### Band gap of MnZnTe2 (Cm) as a function of biaxial strain in the (010) plane

For MnZnTe2 (Cm), the biaxial strain in the (010) plane is sought that gives a band gap of 0.928 eV to within 0.008 eV. Each setting is evaluated with LDA in CP2K. Structural relaxation preceded the calculations and was carried out with PBE. Calculations are available only at -0.75, 0, +0.75 and +1.5 %, so the question can be answered only for these settings.

The first run, at -0.75 %, gives 1.023 eV. Because the opening run at the extreme end of the range already produced a value above the target, the search could move in one direction only. At 0 % the result was 0.983 eV. A straight line through the last two runs reaches the target at about +1.03 %. The nearest available setting is +0.75 %, which gives 0.944 eV. Further along in the same direction, at +1.5 %, the calculation gives 0.906 eV, as the previous step was too short. The target 0.928 eV falls between the results for +0.75 % and +1.5 %, which are adjacent settings. Both miss the tolerance. Closest: +0.75 %, at 0.944 eV. A straight line between the two results crosses the target near +1.07 %.

All calculations made in the course of the search appear in the following table, in chronological order.

| strain (%) | band gap (eV) |
|---|---|
| -0.75 | 1.023 |
| 0 | 0.983 |
| 0.75 | 0.944 |
| 1.5 | 0.906 |